From a set of 10 crystals that contain selenium, a crystal with a formation energy of -0.99 eV/atom, allowing a deviation of 0.03 eV/atom, is to be found. Each candidate is calculated individually in Quantum ESPRESSO at the PBEsol level. The candidates are listed below together with their mean atomic mass, which is known beforehand.

```
candidate          mean atomic mass (u)
ScInSeS2 (P2/m)                   60.57
LiNbSe3 (C2/m)                    67.35
Cd2TeSe (R3m)                    107.85
PtTeSe (P3m1)                    133.88
Mg3Cd3SeS5 (P3m1)                 54.12
Cr2InCuSe6 (R3)                   75.62
NaLiTa2Se6 (R32)                  86.57
TaAg3Se4 (P-43m)                 102.56
Ge3Sn2Te4Se (Cm)                 104.47
Cr2CdSe4 (spinel)                 76.04
```

For crystals that contain selenium, it is known from earlier results that a higher mean atomic mass is mostly accompanied by a higher formation energy. This trend is used to select the next candidate.

The calculation of TaAg3Se4 is carried out first and gives -0.37 eV/atom. A lower mean atomic mass is sought in the next candidate because the last result lies above the target. This leads to Mg3Cd3SeS5, with 54.12 u, which gives -0.99 eV/atom. This crystal is therefore accepted as the one looked for, and the search is concluded.